### Selecting from crystals that contain tin by formation energy

Among 11 crystals that contain tin, we look for a formation energy of -0.416 eV/atom, to within 0.030 eV/atom, running PBE+D3(BJ) in VASP 6.6.1 for one candidate after another. Each candidate's volume per atom, known from earlier calculations, is shown in the table.

| candidate | structure | volume per atom (Å³) |
|---|---|---|
| Sn4SeS7 | Pm | 22.9 |
| Ge2SnSe3S3 | P31m | 22.0 |
| CdCu2Sn3O6 | P4mm | 14.7 |
| Mg4SiSnO8 | F-43m | 10.5 |
| HfSn2S6 | R-3 | 22.5 |
| CdSnS3 | R3m | 21.7 |
| SnS2 | I4/m | 26.6 |
| NbSn3Se4S4 | P3m1 | 22.2 |
| Zr2TaSnSe3S5 | P3m1 | 21.8 |
| Re2WSnTe8 | Pm | 25.4 |
| Ti2Sn3S10 | C2/m | 21.0 |

The choice is guided by earlier results for crystals that contain tin: where the volume per atom is larger, the formation energy is mostly higher too. For Re2WSnTe8, the first candidate, the formation energy is 0.078 eV/atom. Too high. Turning to a smaller volume per atom, the next candidate is NbSn3Se4S4 (22.2 Å³), which gives -0.350 eV/atom. Drawing a straight line through the last two points suggests a volume per atom of roughly 21.7 Å³, so CdSnS3 (21.7 Å³) is next. It gives -0.425 eV/atom. This crystal is the one sought, matching -0.416 eV/atom. The search ends after three runs.